Out of 11 crystals of space group P3m1, we want the one with a band gap of 1.65 eV within 0.09 eV. The band gap comes from HSE03 calculations in the unnamed code, done candidate by candidate. Before these calculations, all structures had been relaxed with PBE.

We have the mean atomic mass for all candidates in hand. Here it is.

| candidate | mean atomic mass (u) |
|---|---|
| Mg6TeSe4S | 51.78 |
| HfSi3C4 | 38.85 |
| Hg6TeSe4S | 139.92 |
| Zn6TeSe4S | 72.32 |
| BSbP2 | 48.63 |
| Cd2TeS | 96.12 |
| Cd6TeSe4S | 95.83 |
| YAlP2 | 44.46 |
| AlGa2AsP2 | 50.55 |
| YAl3Ga2N6 | 32.78 |
| AlSb2AsP2 | 67.90 |

Earlier results tell us that for crystals of space group P3m1, the band gap is mostly smaller when the mean atomic mass is higher. That guides the choice here.

First up is BSbP2, with a result of 0.00 eV. Too low. The next candidate is HfSi3C4, with a lower mean atomic mass of 38.85 u, and it gives 1.67 eV. That is within the tolerance, so this is the crystal we were looking for.